The target is a band gap of 0.468 eV for MgCd2O3 (P-3m1), with a tolerance of 0.005 eV. The setting varied is biaxial strain in the (0001) plane, and each point is calculated with PBE in VASP 6.6.1. Calculations are available only at -2, -1, 0, +1 and +2 %.

Starting from 0 % gives 0.552 eV. The result is above the target. A run at +1 % shows which way to move, giving 0.515 eV. A straight line through the last two results puts the target near +2.3 %. We run the nearest available setting, +2 %, and get 0.470 eV. With the result this close to 0.468 eV, within the tolerance, no further runs are needed. The search took three runs.

For reference, the full sequence of runs is tabulated below.

```
strain (%)  band gap (eV)
0                   0.552
1                   0.515
2                   0.470
```